### Step by step: choosing the pressure for a wanted volume per atom in LaYO3 (P3m1)

The task was to find the pressure that brought the volume per atom of LaYO3 (P3m1) to 14.114 Å³, within 0.050 Å³. Each run was a PET-OMat-S calculation done in UPET 0.3.1. We restricted ourselves to 0, 2.5, 5, 7.5 and 10 GPa, because no calculations could be carried out at any other setting.

Our first run was at 0 GPa. It gave 15.213 Å³. We were too high at this stage. Since pressure lowers the volume per atom, we moved to 5 GPa, on the side that should correct this. That run gave 14.620 Å³.

The last two runs defined a straight line, which met the target at about 9.3 GPa. We chose 10 GPa as the nearest setting, and it gave 14.125 Å³. This met the target of 14.114 Å³ within the tolerance, so we stopped.